For Mg2SiGeN4 (Pc), the share of Mg replaced by Zn giving a band gap of 2.77 eV (within 0.01 eV) is determined by PBE calculations in GPAW. Calculations are available only at 0, 25, 50, 75 and 100 %.

The run at 50 % comes first and gives 2.80 eV. The value is too high. With a single run the direction is unclear, so a second run is made at 25 %. It gives 2.97 eV.

That step led away from the target. Reversing to 100 % gives 2.48 eV. The target lies between the results at 50 % and 100 %, so 75 % is tried next. It gives 2.73 eV. No available setting reaches the target of 2.77 eV within tolerance. The results for the neighbouring settings 50 % and 75 % bracket it, but neither is close enough. The closest is 50 %, with 2.80 eV, and a straight line between the two results reaches the target at about 61 %.